Finding the biaxial strain in the (001) plane that gives GaInTeSe (Fmmm) the wanted mean nearest-neighbour distance

The aim here is to find the biaxial strain in the (001) plane at which GaInTeSe (Fmmm) has a mean nearest-neighbour distance of 2.7128 Å, to within 0.0010 Å, using r2SCAN in VASP 6.6.1. Runs are only possible at the following settings: 0, +0.75, +1.5 and +2.25 %.

Our first run is at 0 % and gives 2.7042 Å. So far the value is too low. Since stretching a crystal usually moves its atoms apart, the next run moves to the side that this points to, with +0.75 %, and gives 2.7125 Å. This is close enough to the target of 2.7128 Å, within the tolerance, and the search ends after two runs.